**Finding a crystal with a given Debye temperature among crystals of space group R-3**

Here the question is which of 9 crystals of space group R-3 reaches a Debye temperature of 560.0 K within 20.0 K, answered by calculating one candidate at a time with LDA in the unnamed code.

For reference, the table below lists the mean nearest-neighbour distance of all candidates, taken from earlier calculations.

```
candidate  mean nearest-neighbour distance (Å)
PdPt3Te8                                2.6909
MgSnO3                                  2.0242
ScAlO3                                  1.9020
ScInO3                                  2.0533
MgSiO3                                  1.7999
ScGaO3                                  1.9473
PdPt3Se8                                2.5127
MgGeO3                                  1.8835
TeSO6                                   1.6872
```

Among crystals of space group R-3, a larger mean nearest-neighbour distance has mostly gone with a lower Debye temperature in earlier results, and the choice of candidates follows this trend.

First in line is MgSiO3, yielding 945.8 K.

As the value is above the target, PdPt3Se8 is chosen next for its larger mean nearest-neighbour distance of 2.5127 Å, and it gives 247.5 K.

Below target. Next is ScInO3, chosen for its smaller mean nearest-neighbour distance (2.0533 Å), with the result 528.2 K.

Next, MgSnO3 is chosen, since its mean nearest-neighbour distance of 2.0242 Å lies nearest to 2.0013 Å, where a straight line through the last two results meets the target. It gives 568.0 K.

This crystal is therefore the one sought, and the search ends here.